At what biaxial strain in the (010) plane does Mg3ZnO4 (Pmm2) arrive at a volume per atom of 11.034 Å³, give or take 0.020 Å³? The search below answers this with PBEsol calculations in VASP. Runs are available at -1.5, -0.75, 0, +0.75 and +1.5 % and at no other settings.

A first calculation at 0 % yields 11.125 Å³. It is known that stretching a crystal usually gives it more volume. Since the value found so far is too high, the search shifts accordingly to -1.5 %, where the result is 10.919 Å³.

Fitting a straight line to the last two points puts the target near -0.66 %. At -0.75 %, the nearest setting available, the result is 11.021 Å³. This is within the tolerance of the target value, so no further runs are needed.